Target mean nearest-neighbour distance of YScInN3 (P3m1): search over shear strain between [11-20] and [0001]

Sought: the shear strain between [11-20] and [0001] that gives YScInN3 (P3m1) a mean nearest-neighbour distance of 2.3079 Å, within 0.0020 Å. All runs were made with PBE in the unnamed code. No settings other than 0, +1.2, +2.4 and +3.6 % were considered in the calculations.

First, a run at 0 % is performed, giving 2.3302 Å. The extreme setting used first gave too high a value. Consequently, only the settings on one side were left to be tried, and the run with +1.2 % followed, yielding 2.3197 Å. A linear estimate through the last two results gives about +2.5 %. The closest available setting, +2.4 %, is used next and yields 2.3091 Å. The deviation from the target is within the tolerance. The search was therefore closed.